# Finding the share of Nb replaced by Hf that gives Nb4AsP3 (C2) its wanted lattice parameter b

This search asks at which share of Nb replaced by Hf Nb4AsP3 (C2) reaches a lattice parameter b of 11.72 Å, within 0.01 Å. GPAW with PBE supplies the values. Only the settings 0, 6.25, 12.5 and 25 % are available for a run, and the search stays within them.

A first run at 0 % returns 11.50 Å.

The search starts at the end of the available range, but the value there is too low. As a result, every remaining candidate lies on one side, and 6.25 % comes next. It yields 11.55 Å.

A linear estimate gives about 27.5 %. Since 25 % is the nearest available setting, we run it and get 11.72 Å.

With this value inside the tolerance, no further run is needed.

The table lists each of these runs in turn, from first to last.

```
share replaced (%)  b (Å)
0                   11.50
6.25                11.55
25                  11.72
```